Here's a search for the biaxial strain in the (001) plane at which ZrPbS (P4/nmm) has a density of 9.170 g/cm³ (tolerance 0.030 g/cm³). All runs are PBEsol, done in VASP. Only -4.5, -3, -1.5 and 0 % are available as settings for the runs, so intermediate values can't be checked directly.

I started at 0 % and got 8.535 g/cm³. As the value is too low and stretching a crystal usually lowers its density, the search shifts to -3 %. That run gave 8.948 g/cm³. Going by a straight line through the previous two points, the target should be near -4.6 %. At -4.5 %, the nearest setting on offer, the result is 9.164 g/cm³. That sits within the tolerance of the target, so no further runs are needed. Total: three runs.

Below is the full list of runs, in the same order as they were carried out.

<table>
<tr><th>strain (%)</th><th>density (g/cm³)</th></tr>
<tr><td>0</td><td>8.535</td></tr>
<tr><td>-3</td><td>8.948</td></tr>
<tr><td>-4.5</td><td>9.164</td></tr>
</table>